Using r2SCAN in VASP, we calculate the ionisation energy of one candidate at a time, looking among 13 films with (110) faces for one that gives 4.80 eV within 0.10 eV.

Earlier calculations give the band gap for every candidate, as shown in the following table.

\begin{tabular}{lrrr}
\hline
candidate & crystal structure & film & band gap (eV) \\
\hline
Sn4PbSe5(110) & I4/mmm & 9.0 Å & 0.486 \\
Ag2O3(110) & Fdd2 & 16.2 Å & 0.220 \\
Cs2IBr(110) & P4/mmm & 15.5 Å & 4.359 \\
InSb(110) & zinc blende & 6.9 Å & 0.446 \\
Zn2CdO3(110) & I4/mmm & 9.0 Å & 0.809 \\
ThGeO4(110) & I4\_1/amd & 12.8 Å & 4.152 \\
K2NaAlF6(110) & Fm-3m & 5.7 Å & 6.341 \\
Ga2GeS(110) & I-42d & 7.9 Å & 1.233 \\
LiCl(110) & rock salt & 5.4 Å & 5.370 \\
TlCuSe2(110) & I-42d & 8.3 Å & 0.270 \\
ThPdSn(110) & half-Heusler & 9.5 Å & 0.236 \\
BeSe(110) & zinc blende & 7.3 Å & 3.150 \\
AlSb(110) & zinc blende & 11.0 Å & 0.821 \\
\hline
\end{tabular}

Earlier results for films with (110) faces show that those with a larger band gap mostly have a higher ionisation energy. We can use this to guide our choice. Starting with Ga2GeS(110), we get an ionisation energy of 5.12 eV. The result is above the target. Following the rule of thumb, we move to a smaller band gap and choose Zn2CdO3(110) (0.809 eV), which gives 5.03 eV. To bring the value down toward the target, we try InSb(110), with a smaller band gap of 0.446 eV. The result is 4.80 eV. This crystal matches the target closely enough, and the search is complete.